I look for the biaxial strain in the (100) plane that gives GaInAsP (Pm) a density of 4.99 g/cm³, within 0.01 g/cm³. Method: PBEsol, run in Quantum ESPRESSO 7.5. My choice is limited to -1.2, 0, +1.2 and +2.4 %.

I begin with 0 % and get 5.05 g/cm³.

The value so far is too high. Since stretching a crystal usually lowers its density, I moved to +1.2 %, which gave 4.99 g/cm³. That is within the tolerance, so I stop here.